**Among crystals of space group P-3m1, a crystal with a given mean nearest-neighbour distance**

Here 13 crystals of space group P-3m1 are searched for a mean nearest-neighbour distance of 3.023 Å, within 0.030 Å, with one candidate at a time calculated by PBE+D3(BJ) in VASP 6.6.1.

Listed below is the mean atomic mass of every candidate, which is known in advance.

```
candidate   mean atomic mass (u)
Al2Te3                        87
ZnAg2SiSe4                    78
Ga2CdSnO6                     47
InAgI4                       122
ZrSn3Se8                      90
GaAuSeS                       94
Ta2ZnS4                       79
GaSbBr                        90
W2Se3S                       106
ZrPt4Se10                    111
TaNbO4                        56
Mo2Se3S                       77
AlBSb2                        70
```

Among crystals of space group P-3m1, a higher mean atomic mass has mostly gone with a larger mean nearest-neighbour distance in earlier results, and this guides the search.

1. To begin with, GaAuSeS is calculated and yields 2.453 Å.
2. Too low a result calls for a higher mean atomic mass, and InAgI4, with 122 u, gives 3.013 Å.

The crystal thus meets the target within the tolerance, and the search ended.